## Search among crystals that contain gallium for a crystal with a given density

Among 12 crystals that contain gallium, a crystal with a density of 5.4 g/cm³, within 0.1 g/cm³, was sought. Candidates were calculated one after another using PBEsol in VASP.

Values of mean atomic mass, available in advance for all candidates, are listed here.

```
candidate    structure  mean atomic mass (u)
SrLaGa8           C2/m                  78.4
YScGaAu          P-42m                 100.1
AlGa5P6             R3                  46.8
LiGa             Fd-3m                  38.3
GaAlN2           P-4m2                  31.2
GaIn3As2P2        P3m1                  78.2
GaInP2            Amm2                  61.6
GaRh         CsCl type                  86.3
MnGa4FeO8        F-43m                  37.0
Al2GaIn3Sb6         C2                  99.9
GaIn2Sb2As       I-4m2                 103.0
GaSb3P4             Cm                  69.9
```

The choice was guided by earlier results for crystals that contain gallium: in most of them, a higher mean atomic mass came with a higher density.

Starting with GaIn2Sb2As, the result was 5.6 g/cm³. Since the last result exceeded the target, YScGaAu was tried next, as its mean atomic mass of 100.1 u was lower. It gave 8.1 g/cm³. The result for YScGaAu moved away from the target, against the rule of thumb, so mean atomic mass was not all that counted. The search continued. To bring the value down toward the target, GaInP2 was taken next for its lower mean atomic mass of 61.6 u. The result was 4.5 g/cm³. A straight line through the last two results put the target at a mean atomic mass of about 71.2 u. Of the remaining candidates, GaSb3P4 came nearest, with 69.9 u, and it gave 5.5 g/cm³. Its result lay close enough to the target of 5.4 g/cm³, so this was the crystal that was looked for.